Setting the biaxial strain in the (001) plane so that CsI (rock salt) has the required minimum direct gap

We seek the biaxial strain in the (001) plane at which CsI (rock salt) has a minimum direct gap of 5.919 eV (tolerance 0.007 eV). The minimum direct gap is calculated with G0W0@PBE, using ABINIT. Structural relaxation had been carried out beforehand with PBEsol. Restrict the search to -3, -1.5, 0, +1.5 and +3 %, since these are the only settings at which runs can be carried out.

Starting at -3 %, the calculation gives 6.014 eV. The first run, at the outermost setting, gave a value that is too high. With that, the search can only move in one direction. Next comes 0 %, with a result of 5.977 eV. Linearly, the target would lie at about +4.7 %. The closest setting available is +3 %. It gives 5.868 eV. A linear estimate from the last two runs puts the target near +1.6 %. We take the closest setting, +1.5 %, and obtain 5.919 eV. That lies within the tolerance, and the search is complete after four runs.